This section records a search among 14 crystals of space group R3m for one with a minimum optical phonon frequency of 182 cm⁻¹, with a tolerance of 5 cm⁻¹. Candidates are calculated one after another with PBEsol using Quantum ESPRESSO. Values of the bulk modulus for all candidates, obtained in earlier calculations, are collected in the table below.

```
candidate  bulk modulus (GPa)
GeSnSeS                  49.1
SrAsH                    37.1
Al4As3P                  75.7
ScInS2                   53.0
InCdAsS                  58.1
InCdSbS                  48.1
Y2ScInN4                180.8
GeSe                     49.1
ZrVC2                   178.7
Sc2CdO4                 152.0
In7As6P                  57.4
B2SbP                   128.9
AlInO3                  197.3
Tl3BiSe3                 23.6
```

The choice is guided by earlier results for crystals of space group R3m: within that group, those with a higher bulk modulus mostly show a higher minimum optical phonon frequency.

First, InCdAsS is calculated, giving a minimum optical phonon frequency of 41 cm⁻¹. Since the result falls short of the target, AlInO3 is chosen next for its higher bulk modulus of 197.3 GPa. Its value is 179 cm⁻¹. This is the crystal sought, as its value is close enough to 182 cm⁻¹.